Search among 15 films that contain oxygen for a work function of 4.759 eV within 0.090 eV, calculating one candidate at a time with PBEsol in Quantum ESPRESSO 7.5. The table gives the mean nearest-neighbour distance of each candidate, taken from earlier calculations.

\begin{tabular}{lrrr}
\hline
candidate & crystal structure & film & mean nearest-neighbour distance (Å) \\
\hline
InCuO2(10-10) & R-3m & 4.8 Å & 1.87 \\
VO2(001) & P4\_2/mnm & 7.0 Å & 1.82 \\
CrO2(100) & P4\_2/mnm & 8.8 Å & 1.82 \\
IrWO4(010) & Cmmm & 10.0 Å & 1.96 \\
MgCo2O3(001) & – & 12 Å, Mg at the surface & 2.05 \\
Ca2CuCl2O2(100) & I4/mmm & 3.8 Å & 2.25 \\
TaCrO4(100) & Cmmm & 12.9 Å & 1.91 \\
LiCoO2(11-20) & P6\_3mc & 5.6 Å & 1.85 \\
VAlO3(0001) & R-3 & 13.6 Å & 1.87 \\
Sr4Sb2O(100) & I4/mmm & 7.4 Å & 2.82 \\
HfWO4(010) & Pmmm & 17.1 Å & 1.99 \\
NaRhO2(11-20) & R-3m & 6.2 Å & 2.08 \\
TiCuO2(11-20) & R-3m & 4.4 Å & 1.87 \\
Sb2PClO(100) & P4/nmm & 5.8 Å & 2.41 \\
TiVO4(100) & P-42\_1m & 6.8 Å & 1.82 \\
\hline
\end{tabular}

The choice is guided by earlier results for films that contain oxygen: where the mean nearest-neighbour distance is larger, the work function is mostly smaller.

First candidate: HfWO4(010), work function 3.347 eV.

That is too low, so the next candidate has a smaller mean nearest-neighbour distance: VO2(001), with 1.82 Å. It gives 4.756 eV.

This crystal meets the target of 4.759 eV within tolerance. Search ends.